Calculations with PBEsol in Quantum ESPRESSO are used to locate the strain along [001] under uniaxial stress at which the elastic constant C12 of MgZn2O3 (I-4m2) reaches 68.48 GPa to within 0.60 GPa. Runs are limited to 0, +1.5, +3 and +4.5 %, and no intermediate settings are available.

The first run, at 0 %, gives 76.82 GPa. At the extreme setting used first, the value was too high. Settings on one side are therefore the only ones left, and +1.5 % was tried next. It gave 72.56 GPa.

From the last two runs, a linear estimate puts the target at roughly +2.9 %. The run at +3 %, the nearest available setting, gives 68.50 GPa. The target value is thus reached within the tolerance, and the search ends at this point.